Search over 11 crystals of space group P4/mmm for a maximum zone-centre phonon frequency without LO shift of 755.6 cm⁻¹, within 20.0 cm⁻¹. One PBEsol calculation per candidate, run in VASP 6.6.1. Known mean nearest-neighbour distances of the candidates, from earlier calculations:

```
candidate   mean nearest-neighbour distance (Å)
ScPb2SbO6                                 2.159
MnCoNi6                                   2.448
ZrTaC2                                    2.265
CsTlF2                                    2.868
Co2PtSi3                                  2.438
ZrSnPb2O6                                 2.211
TaNbNi2                                   2.675
KN3                                       1.623
BaTi2PbO6                                 2.132
Li4PbSe2I2                                2.660
InPt5P                                    2.532
```

Among crystals of space group P4/mmm, a larger mean nearest-neighbour distance has mostly gone with a lower maximum zone-centre phonon frequency without LO shift in earlier results. The search uses this to pick candidates.

1. The search starts at Co2PtSi3, which gives a maximum zone-centre phonon frequency without LO shift of 337.4 cm⁻¹.
2. The result is too low. Moving to a smaller mean nearest-neighbour distance, ZrSnPb2O6 at 2.211 Å gives 751.0 cm⁻¹.

This crystal meets the target within the tolerance. The search stops here.